### Looking through crystals of space group P4/mmm that contain tungsten for a wanted elastic constant C12

Candidates: 16 crystals of space group P4/mmm that contain tungsten. Wanted: an elastic constant C12 of 164.76 GPa, allowing 9.00 GPa. Each is calculated in turn with PET-OMAD-S in UPET. The candidates and their formation energies, known from earlier runs:

| candidate | formation energy (eV/atom) |
|---|---|
| BaHf2W2S6 | -1.0936 |
| CaHf2W2S6 | -0.9861 |
| HfWC2 | -0.4250 |
| Ta2PtW | -0.2800 |
| TiTaW2Mo4 | -0.1323 |
| WMoSi4 | -0.5210 |
| NbWSi4 | -0.5085 |
| WMo3 | -0.0036 |
| AlRh2W | -0.5978 |
| TiRu5W4 | -0.0427 |
| NbAl6W | -0.2756 |
| ZnPdW6 | 0.2391 |
| TiTaW2 | 0.0008 |
| SrHf2W2S6 | -1.0489 |
| TiAlW2 | 0.0745 |
| PtWMo2 | -0.0652 |

Within crystals of space group P4/mmm that contain tungsten, earlier results suggest that a higher formation energy mostly means a higher elastic constant C12. Candidates picked with that in mind.

Run 1: TiRu5W4, with an elastic constant C12 of 140.97 GPa. That is below the target. Moved to a higher formation energy with TiAlW2, at 0.0745 eV/atom. Result: 187.17 GPa. Linear estimate from the last two results: target near a formation energy of 0.0177 eV/atom. Closest remaining candidate is TiTaW2 (0.0008 eV/atom). Result: 170.58 GPa. This is the crystal sought (target 164.76 GPa). Search stopped after three runs.